Volume per atom across crystals of space group I4/mmm: locating a wanted value

Our target is a volume per atom of 21.25 Å³, with a tolerance of 0.10 Å³, somewhere among 12 crystals of space group I4/mmm. We calculate the candidates one by one with PBE+U in VASP 6.6.1.

For every candidate, the mean atomic mass is known beforehand and given below.

```json
[
  {"candidate": "Sr8Mn3RuO16", "mean atomic mass (u)": 43.7},
  {"candidate": "Ba2MnTl2O6", "mean atomic mass (u)": 75.9},
  {"candidate": "Rb2EuNb2O7", "mean atomic mass (u)": 51.7},
  {"candidate": "RbNa2Fe2F7", "mean atomic mass (u)": 31.3},
  {"candidate": "Ba2MnTcO6", "mean atomic mass (u)": 52.3},
  {"candidate": "Eu4PdGe12", "mean atomic mass (u)": 93.3},
  {"candidate": "Ba5VNi2O10", "mean atomic mass (u)": 56.4},
  {"candidate": "Ba5Fe2SbO10", "mean atomic mass (u)": 60.0},
  {"candidate": "CoNi6O8", "mean atomic mass (u)": 35.9},
  {"candidate": "Eu2Cu6Si5", "mean atomic mass (u)": 63.5},
  {"candidate": "Gd2Zr2Co4Ge7", "mean atomic mass (u)": 82.7},
  {"candidate": "Ba2MnTeO6", "mean atomic mass (u)": 55.3}
]
```

Among crystals of space group I4/mmm, a higher mean atomic mass has mostly gone with a larger volume per atom in earlier results, and the search uses this to choose the next candidate. The search begins with Eu2Cu6Si5, whose volume per atom is 16.41 Å³. The result is below the target. We move to a crystal with a higher mean atomic mass, Eu4PdGe12 at 93.3 u, and obtain 21.22 Å³. This crystal therefore meets the target of 21.25 Å³, and the search is complete after two runs.